Question: at what strain along [100] under uniaxial stress does the band gap of MgPbS2 (Pmmn) reach 2.19 eV, within 0.01 eV? I answered this with GLLB-SC calculations in GPAW 26.7.0. Before these calculations, all crystal structures were relaxed with PBEsol. There are no runs outside -2, -1, 0, +1 and +2 %, so intermediate settings cannot be checked.

Starting at 0 % gives 2.12 eV. The value is below target. To find the direction, a second run at −1 % gives 2.05 eV.

A straight line through the last two runs hits the target at about +1.0 %. The nearest available setting is +1 %, which gives 2.18 eV. That is within the tolerance of the target, so the search stops here after three runs.